For SnO2 (rutile), which biaxial strain in the (100) plane brings the band gap to 0.96 eV, within 0.01 eV? We calculate it with PBEsol, using VASP. The available runs are at -0.75, 0, +0.75 and +1.5 % only.

Starting from 0 %, we obtain 0.88 eV.

That is too low. One run does not tell us which way to go, so we try +1.5 % next and get 0.73 eV.

From the last two runs, a straight line gives about -0.80 %. Closest available is -0.75 %, which gives 0.96 eV.

That is inside the tolerance. No further runs are needed.